AlBiO3 (R3m): finding the biaxial strain in the (0001) plane that gives a chosen density

At what biaxial strain in the (0001) plane does the density of AlBiO3 (R3m) reach 8.379 g/cm³, within 0.010 g/cm³? Calculations with PBEsol in VASP 6.6.1 answer this question. Calculations can be run only at the settings 0, +0.5, +1 and +1.5 %.

Starting at 0 %, we obtain 8.497 g/cm³. At this stage the value is too high. Because stretching a crystal usually lowers its density, the search moves to +0.5 %. The result is 8.425 g/cm³. A linear estimate from the last two runs puts the target near +0.82 %. We run at +1 %, the closest available setting, and obtain 8.353 g/cm³. The results for +0.5 % and +1 % enclose the target of 8.379 g/cm³. These two settings are adjacent among those available. Neither is close enough to the target. The better of the pair is +1 %, at 8.353 g/cm³. A straight line through both results crosses the target at roughly +0.82 %.